### The volume per atom of Ba2AuPtAs2 (P-6m2) as a function of biaxial strain in the (11-20) plane: search for the target value

For Ba2AuPtAs2 (P-6m2), the biaxial strain in the (11-20) plane giving a volume per atom of 27.82 Å³ within 0.05 Å³ is located with PBE calculations in the unnamed plane-wave code. Calculations can be carried out only at -1.5, -0.75, 0, +0.75 and +1.5 %.

The calculation at +0.75 % yields 27.57 Å³. It is known that stretching a crystal usually gives it more volume. With the current value too low, +1.5 % was therefore chosen next, and 27.81 Å³ was obtained. With this, 27.82 Å³ is matched within the tolerance after two runs, and the search is closed.